Finding the biaxial strain in the (001) plane that gives TiTa2NbC4 (Cmmm) a target in-plane stress

The aim of this search is to find the biaxial strain in the (001) plane at which the in-plane stress of TiTa2NbC4 (Cmmm) reaches 4.8 GPa, within 1.0 GPa. Each run is a MACE-MPA-0 calculation in MACE. Calculations are possible at -1.6, -0.8, +0.8 and +1.6 %. Settings in between these values are not covered.

Starting at +1.6 %, the calculation returns 10.1 GPa.

The next setting follows from the fact that more stretching needs more tensile stress. Since the value so far is too high, the run is made at +0.8 %, and the result is 5.2 GPa. This result is within the tolerance, so the search ends here.